We seek the strain along [110] under uniaxial stress at which the density of Ag (fcc) reaches 10.767 g/cm³ within 0.005 g/cm³, using calculations with PBEsol in VASP. The accessible settings are limited to -3, -1.5, 0, +1.5 and +3 %.

The calculation at 0 % comes first and gives 10.777 g/cm³. The current value is too high, and stretching a crystal usually lowers its density. Accordingly, +3 % is tried next and yields 10.732 g/cm³.

The results at 0 % and +3 % bracket the target. A run at +1.5 %, between the two, gives 10.765 g/cm³. This is within tolerance of the target, and the search ends.